The goal is an in-plane stress of -2.424 GPa for KAlSiO4 (P6_3), within 0.200 GPa. The setting varied is the biaxial strain in the (0001) plane. Calculations use PBE in SIESTA. Runs are possible only at the following settings: -2, -1, +1 and +2 %.

Run one uses +1 %. It yields 1.084 GPa.

The value so far is too high. Since more stretching needs more tensile stress, the next setting is taken from the side this points to. That setting is -2 %. It gives -2.373 GPa. The target of -2.424 GPa is reached within the tolerance. The search stops after two runs.